# Finding the right biaxial strain in the (0001) plane for a chosen volume per atom in Hf5SnN8 (R-3m)

We look for the biaxial strain in the (0001) plane that gives Hf5SnN8 (R-3m) a volume per atom of 12.93 Å³, within 0.02 Å³. Each run is a PBE calculation in VASP. Runs were possible at a fixed set of settings only. These were -3, -2, -1 and 0 %.

A first calculation at 0 % gives 13.40 Å³.

The search tries -2 % next and gets 13.08 Å³. The reason for this choice is simple. The value was too high, and stretching a crystal usually gives it more volume.

Draw a straight line through the last two points. It reaches the target near -2.9 %. At -3 %, the nearest option, the result is 12.92 Å³.

This is close enough to the target of 12.93 Å³. The search stops after three runs.